### Finding a crystal with a set Young's modulus among crystals of space group R3 that contain fluorine

This search covers 8 crystals of space group R3 that contain fluorine. It looks for a Young's modulus of 17 GPa, within 2 GPa. Each run is a SevenNet-0 calculation in SevenNet 0.13.0 for a single candidate. For each candidate, the formation energy was calculated earlier. The table below collects these values.

| candidate | formation energy (eV/atom) |
|---|---|
| Ba3Mg2CdB3O9F3 | -2.82 |
| CsInPb2F6 | -2.27 |
| Ba3CaMg2B3O9F3 | -3.01 |
| NaH6SO6F | -1.16 |
| Ba3Mg2HgB3O9F3 | -2.73 |
| NaH6SeO6F | -1.13 |
| CsTlPb2F6 | -2.30 |
| CsNaPb2F6 | -2.47 |

Earlier results cover crystals of space group R3 that contain fluorine. Within this group, the Young's modulus is mostly lower when the formation energy is higher. This trend guides the next choice.

The search starts with CsNaPb2F6. The calculated Young's modulus is 25 GPa. Too high. The next pick is CsInPb2F6, whose formation energy is higher, at -2.27 eV/atom. It gives 16 GPa. This is the crystal looked for. The search concludes.